The elastic constant C33 across crystals of space group P3m1 that contain sulfur and the search for a target value

We search 12 crystals of space group P3m1 that contain sulfur for an elastic constant C33 of 123.2 GPa. The tolerance is 2.0 GPa. Candidates are calculated one at a time with MACE-MPA-0 in MACE 0.3.16. Earlier calculations give the mean nearest-neighbour distance of each candidate. The table lists these values.

| candidate | mean nearest-neighbour distance (Å) |
|---|---|
| Zn2HgS3 | 2.4033 |
| Mg2Mn4SeS5 | 2.4613 |
| Zn6TeS5 | 2.3761 |
| Zn3PbS4 | 2.4163 |
| Zn5PbSe3S3 | 2.4471 |
| Cd6TeSe3S2 | 2.6556 |
| BaZrS3 | 2.6935 |
| TiSnS | 2.5824 |
| Be3HgSeS3 | 2.1912 |
| MgCd3Se2S2 | 2.5941 |
| Mn2BeSeS2 | 2.2701 |
| Zn3HgSe2S2 | 2.4468 |

For crystals of space group P3m1 that contain sulfur, mean nearest-neighbour distance and elastic constant C33 tend to move in opposite directions. A larger mean nearest-neighbour distance mostly means a lower elastic constant C33. This trend steers the search.

1. The first candidate is MgCd3Se2S2. Its elastic constant C33 comes out as 77.7 GPa.
2. The result is too low. Zn2HgS3 has a smaller mean nearest-neighbour distance, namely 2.4033 Å. It comes out at 119.0 GPa.
3. Linear estimate from the last two results: mean nearest-neighbour distance about 2.3839 Å. Closest remaining candidate Zn6TeS5 (2.3761 Å) gives 120.9 GPa.
4. Below the target, so we move to a smaller mean nearest-neighbour distance. Mn2BeSeS2 (2.2701 Å) yields 122.0 GPa.

That crystal meets the target of 123.2 GPa. The search ends after four runs.